Computational search for a given volume per atom in crystals that contain nickel

From a set of 17 crystals that contain nickel, a crystal with a volume per atom of 12.89 Å³, within 0.30 Å³, is to be found by successive PET-OMAD-S calculations with UPET 0.3.1.

The following table gives the mean atomic mass of each candidate, which is known in advance.

\begin{tabular}{lrr}
\hline
candidate & structure & mean atomic mass (u) \\
\hline
NiBiO3 & R3c & 63.1 \\
ZnNi & P4/mmm & 62.0 \\
NiPdSi2 & Pmn2\_1 & 55.3 \\
NiPdGe2 & Pmn2\_1 & 77.6 \\
NiWSi & Amm2 & 90.2 \\
CoNiGe2 & Pmc2\_1 & 65.7 \\
Ni3Pb2Se2 & R-3m & 106.9 \\
Ni6Si2B & P-62m & 46.6 \\
In2NiAg & P3m1 & 99.1 \\
LuNi2Sn & Heusler & 102.8 \\
Ca2Ni6P5 & I4/mmm & 45.2 \\
Ni3Sn4 & C2/m & 93.0 \\
NiSi & Pnma & 43.4 \\
CoNiSiGe & Pmc2\_1 & 54.6 \\
ZrNi & Cmcm & 75.0 \\
NiPtGe2 & Pmn2\_1 & 99.8 \\
Al3Ni & P-6m2 & 34.9 \\
\hline
\end{tabular}

Candidates are selected on the basis that, for crystals that contain nickel, earlier results mostly link a higher mean atomic mass with a larger volume per atom.

CoNiSiGe is calculated first and gives 12.26 Å³.

A higher mean atomic mass is sought next because the value is too low, and ZnNi, with a mean atomic mass of 62.0 u, gives 11.48 Å³.

Contrary to expectation, the result for ZnNi departs further from the target. The mean atomic mass thus provides only a partial guide, and the search goes on. As the result is too low, ZrNi is calculated next, its mean atomic mass of 75.0 u being higher. It yields 16.14 Å³.

The target is estimated at a mean atomic mass of about 65.9 u by a straight line through the last two points, and CoNiGe2, with 65.7 u, is the closest remaining choice. It gives 12.89 Å³.

With this value, the target of 12.89 Å³ is reached, and this crystal was taken as the answer after four runs.